### Finding the pressure that gives TaW3S8 (Pmm2) a wanted density

At which pressure does the density of TaW3S8 (Pmm2) reach 8.31 g/cm³, within 0.04 g/cm³? We answer this with r2SCAN+D3(BJ) calculations in VASP. Only the settings 0, 2, 4 and 8 GPa are available for runs.

A first run at 0 GPa gives 7.49 g/cm³. So far the result is too low. We know that pressure raises the density, so we move to 4 GPa and get 7.97 g/cm³. A linear estimate from the last two runs points to about 6.8 GPa, so we run at 8 GPa, the closest setting, and get 8.31 g/cm³. This meets the target within the tolerance, and the search ends.